Finding the pressure that gives SrZn2Ge2 (I4/mmm) a chosen mean nearest-neighbour distance

For SrZn2Ge2 (I4/mmm), a mean nearest-neighbour distance of 2.7448 Å is targeted, with a tolerance of 0.0010 Å. The pressure is varied, and each setting is calculated with PBE in GPAW 26.7.0. Only the settings 0, 0.5, 1 and 1.5 GPa are accessible in the calculations.

The initial setting is 1 GPa. It gives 2.7363 Å.

It is known that pressure usually brings the atoms closer together. With the current value too low, this fixes the side on which the next setting lies. The run at 0.5 GPa gave 2.7442 Å. This result lies within the tolerance, so the search ends here.